Among 11 crystals of space group Cmmm, one with a density of 6.323 g/cm³, within 0.200 g/cm³, was sought. Candidates were calculated one after another with PBE in VASP 6.6.1. The table below gives the known mean atomic mass of every candidate.

| candidate | mean atomic mass (u) |
|---|---|
| Sr3NbRu2O9 | 46.8 |
| Mn2Ni2N | 48.3 |
| Ba3Ti2SnO9 | 51.4 |
| Ba2SrHf3O9 | 69.4 |
| Cr3MoO8 | 31.7 |
| Ba2SrHf2TiO9 | 60.7 |
| La2YAl3O9 | 39.4 |
| CaZn3Pd2 | 74.8 |
| SiGeO4 | 27.5 |
| LuGa2Pd | 105.2 |
| TaRe | 183.6 |

For crystals of space group Cmmm, earlier results indicated that the density was mostly higher when the mean atomic mass was higher. Candidates were picked on that basis. For Ba2SrHf2TiO9, the first candidate, the result was 7.230 g/cm³. Above target, so the search moved to a lower mean atomic mass: Ba3Ti2SnO9 (51.4 u) gave 6.255 g/cm³. The match was found here, after two runs.